## Finding the strain along [100] under uniaxial stress that gives SmCuBiO4 (I4mm) the volume per atom we want

For SmCuBiO4 (I4mm), we look for the strain along [100] under uniaxial stress that brings the volume per atom to 14.055 Å³, within 0.005 Å³. Each run uses PET-OMat-S in UPET 0.3.1. The settings we can actually compute are 0, +0.8, +1.6 and +2.4 %, and that is the full list.

Running first at 0 %, we get 13.960 Å³.

Right now we are too low. Here the physics helps: stretching a crystal usually gives it more volume. That points us to +0.8 %, which gives 13.991 Å³.

The linear estimate from the last two runs puts the target at about +2.45 %. So we go to +2.4 %, the nearest setting we have, which gives 14.053 Å³.

We now hit 14.055 Å³ within the tolerance, which finishes the search after three runs.